Ta3NbRu4 (I4/mmm): finding the pressure for a given volume per atom

The task is to find the pressure at which Ta3NbRu4 (I4/mmm) has a volume per atom of 15.86 Å³, within 0.05 Å³. The runs use SevenNet-l3i5 in SevenNet 0.13.0. The set of possible settings is fixed. It consists of 0, 4, 8, 12 and 16 GPa.

The search begins at 8 GPa, with a result of 15.62 Å³. Because pressure lowers the volume per atom and the current value is too low, the next setting to try is 4 GPa. This yields 15.85 Å³. The target was 15.86 Å³. This result is within the tolerance, so the search ends.